Aim: among 8 films that contain iron, find one with a maximum atomic spin moment of 2.917 μB, within 0.040 μB. Candidates are calculated one by one with rev-vdW-DF2 in VASP. All crystal structures had been relaxed with another method, PBEsol, before these runs.

The density of states near the Fermi level of every candidate is known from earlier calculations and listed below.

| candidate | crystal structure | film | DOS within 0.2 eV of the Fermi level (states/eV per atom) |
|---|---|---|---|
| Fe3Sn(110) | Fm-3m | 8.4 Å | 0.9 |
| MnFeNiPt(110) | P4mm | 11.4 Å | 0.8 |
| FeCoNi(11-20) | P3m1 | 6.2 Å | 1.2 |
| FeCo2(11-20) | P-6m2 | 7.3 Å | 1.0 |
| Fe3CoNiPd(010) | Amm2 | 7.3 Å | 1.0 |
| FeB(001) | Pnma | 9.9 Å | 0.7 |
| FeRh2(110) | – | 8 Å, Fe at the surface | 1.3 |
| Mn2Fe5Si7(110) | – | 14 Å, Mn at the surface | 0.5 |

For films that contain iron, earlier results suggest that the maximum atomic spin moment is mostly larger where the density of states near the Fermi level is higher, so the choice follows the density of states near the Fermi level. Fe3Sn(110) comes first. Its maximum atomic spin moment is 2.566 μB. To go up, the next choice is FeCo2(11-20), whose density of states near the Fermi level of 1.0 states/eV per atom is higher. It gives 2.885 μB. This crystal is the one the search was looking for.